We calculate the band gap of InP (zinc blende) with HSE06@PBE in GPAW 26.7.0 at several values of the biaxial strain in the (001) plane until it equals 0.83 eV within 0.01 eV. The crystal structures were relaxed beforehand with PBE. Only the settings -2, -1, 0, +1 and +2 % are available for runs.

Start at -2 %, which gives 1.12 eV. With the extreme setting the value is too high, which leaves settings on one side only. 0 % comes next and gives 1.08 eV. Not far enough yet. Further on, at +1 %, the result is 0.95 eV. A linear estimate puts the target at about +1.9 %, so +2 % is next and gives 0.83 eV. This matches 0.83 eV within the tolerance. The search ends after four runs.